# Screening crystals that contain tellurium for a target density

Among 16 crystals that contain tellurium, we look for one with a density of 8.04 g/cm³ within 0.10 g/cm³, calculating candidates one at a time with PBEsol in the unnamed code. For all candidates, the mean atomic mass is known beforehand and listed below.

| candidate | mean atomic mass (u) |
|---|---|
| Sn6Te5Se (C2/m) | 119 |
| RbGaTe2 (P6_3/mmc) | 103 |
| Zn5CdTe3Se3 (P3m1) | 88 |
| TaNbVTe6 (Cm) | 121 |
| In2TeS4 (I4/m) | 69 |
| Pb2TeS (Pmmn) | 144 |
| BeHg4Te4Se (R3m) | 140 |
| MnCd3Te4 (P-43m) | 113 |
| MgBe3Te4 (P-43m) | 70 |
| Ge3Sn3Te3Se2S (Cm) | 96 |
| Hg2TeS (R3m) | 140 |
| MgCd4Te3Se2 (R3m) | 101 |
| Sr2TeS (P4/mmm) | 84 |
| Al3AgAs2Te2 (P-4m2) | 74 |
| Sn5Te4Se (I4/mmm) | 118 |
| AlGa3Te2S4 (Cm) | 62 |

The choice uses the trend found earlier for crystals that contain tellurium: a higher mean atomic mass mostly comes with a higher density.

The first candidate, Sr2TeS, gives 4.39 g/cm³.

Too low. The next candidate has a higher mean atomic mass: Pb2TeS, at 144 u, gives 8.07 g/cm³.

This crystal matches the target of 8.04 g/cm³ within tolerance and is the one sought, found after two runs.